**Finding the pressure that gives MnCdO2 (R-3m) its target volume per atom**

We look for the pressure that gives MnCdO2 (R-3m) a volume per atom of 11.36 Å³, to within 0.05 Å³, using PBE in VASP. The setup allows runs at 0, 5, 10 and 15 GPa and at no other settings.

We begin with 10 GPa, which yields 11.64 Å³. So far the value is too high, and pressure lowers the volume per atom. This points to 15 GPa as the next setting. It gives 11.34 Å³. That is within the tolerance. The search takes two runs in total.